**Tuning the mean nearest-neighbour distance of SrWO4 (I4_1/a) by biaxial strain in the (110) plane**

We search for the biaxial strain in the (110) plane that brings the mean nearest-neighbour distance of SrWO4 (I4_1/a) to 1.906 Å. The tolerance is 0.001 Å. All runs use HSE06 in VASP. Calculations can be done for -3.6, -2.4, -1.2 and 0 % and for no other setting.

First run: at 0 %, the value is 1.920 Å. So far the result is too high. Since stretching a crystal usually moves its atoms apart, the next run uses -1.2 %. The result is 1.915 Å. By a linear estimate, the target lies at about -3.4 %. The next run is at -3.6 %, the nearest available setting. It yields 1.906 Å. The result lies within the tolerance. No further runs are needed.